The question was at which biaxial strain in the (0001) plane the mean nearest-neighbour distance of CrMoN2 (P6_3/mmc) would reach 2.086 Å, within 0.002 Å. Calculations with r2SCAN in VASP 6.6.1 were used to answer it. Calculations could be performed at 0, +1.2, +2.4 and +3.6 %, and at these settings alone.

The search began at 0 %, where the value came out at 2.064 Å. So far the result had been too low. It is known that stretching a crystal usually moves its atoms apart. The search therefore moved to +1.2 %, and this gave 2.074 Å. A linear estimate from the last two runs placed the target near +2.6 %. The run was made at the nearest available setting, +2.4 %, and gave 2.086 Å. This was within the tolerance: +2.4 % gave 2.086 Å, and the target of 2.086 Å was reached after three runs.